# A screen of crystals of four elements by band gap

The search covers 9 crystals of four elements, looking for a band gap of 5.169 eV with a tolerance of 0.200 eV. Each candidate is calculated separately with HSE06 in VASP. The crystal structures had been relaxed beforehand with r2SCAN. The table gives the known mean atomic mass of every candidate.

```
candidate   structure  mean atomic mass (u)
Al2CuAgTe4       Aem2                  92.0
Sc4ZrHfO10       Amm2                  38.1
Na2BiSbO4          C2                  55.1
MgZnSn2As4       Aem2                  78.3
Zn2GeSnAs4      I-42m                  77.7
CdHg2Te2Se       P3m1                 141.3
Ag4TeSe2S3       C2/m                  81.3
Zn2SiSnAs4        I-4                  72.2
Y2TaNbO8           P2                  48.3
```

The choice is guided by earlier results for crystals of four elements: in these, a higher mean atomic mass mostly comes with a smaller band gap.

The first candidate is Al2CuAgTe4, with a band gap of 0.984 eV. With the result below the target, the search moves to a lower mean atomic mass and takes Sc4ZrHfO10 (38.1 u), which gives 6.288 eV. Joining the last two points by a straight line gives about 49.5 u as the mean atomic mass for the target. Among those left, Y2TaNbO8 at 48.3 u is nearest, with a result of 5.097 eV. This is the crystal that matches 5.169 eV, found after three runs.